Question: which of 12 crystals of four elements has a maximum zone-centre phonon frequency without LO shift of 518.5 cm⁻¹, within 20.0 cm⁻¹? The maximum zone-centre phonon frequency without LO shift is calculated for one candidate at a time, with SevenNet-0 in SevenNet 0.13.0. For each candidate the table gives the mean atomic mass, which is known beforehand.

```
candidate    structure  mean atomic mass (u)
HfTaSiO6          Imm2                    54
NiCu5AgPt         Pmm2                    85
In6IrSn2O8       Fm-3m                    73
Sr3Sc2TiO9       P-3m1                    36
Al6CoNiRu         P3m1                    42
Ca2SbPSe6        Fm-3m                    71
Ca2ZrSnO6         I4/m                    39
K4AuPd3Pb4        C222                   125
LaYAl2O6         I-42m                    38
RbTlSnF6          P3m1                    58
CaAgOF          P4/nmm                    46
AlGa3Bi2As2         Cm                   100
```

Choice of candidate uses a trend from earlier results: among crystals of four elements, those with a higher mean atomic mass mostly have a lower maximum zone-centre phonon frequency without LO shift. For AlGa3Bi2As2, taken first, the maximum zone-centre phonon frequency without LO shift is 313.2 cm⁻¹. To bring the value up, In6IrSn2O8 is chosen (mean atomic mass 73 u, lower). Result: 520.4 cm⁻¹. This is the crystal that was looked for, so the search stops here.